### Screening crystals that contain indium for a given band gap

Among 9 crystals that contain indium, a crystal is sought whose band gap is 0.28 eV ± 0.05 eV. Candidates are calculated one by one with LDA in GPAW 26.7.0. The following table gives the known mean atomic mass of all candidates.

| candidate | structure | mean atomic mass (u) |
|---|---|---|
| MgInAg2 | Heusler | 88.72 |
| In3AsP2 | Imm2 | 80.22 |
| InSe | P-6m2 | 96.90 |
| Al2InAs2P | P3m1 | 58.27 |
| YScIn2N4 | Pmm2 | 52.44 |
| InSb | zinc blende | 118.29 |
| In2CuAgPt4 | P4/mmm | 147.67 |
| In4As3P | Pc | 89.38 |
| In3AsP2 | P6_3mc | 80.22 |

Among crystals that contain indium, a higher mean atomic mass has in earlier results mostly gone with a smaller band gap. The choice of candidates follows this rule. The first candidate is InSe, with a band gap of 0.20 eV. The result falls short of the target. The next candidate has a lower mean atomic mass: MgInAg2 (88.72 u), giving 0.00 eV. The result for MgInAg2 moved away from the target, contrary to the rule of thumb, so the mean atomic mass does not determine the outcome alone. The search continues. Since the value lies below the target, In3AsP2 (Imm2) is chosen for its lower mean atomic mass of 80.22 u. It yields 0.26 eV. The tolerance is met, and this crystal is the one looked for. The search took three runs.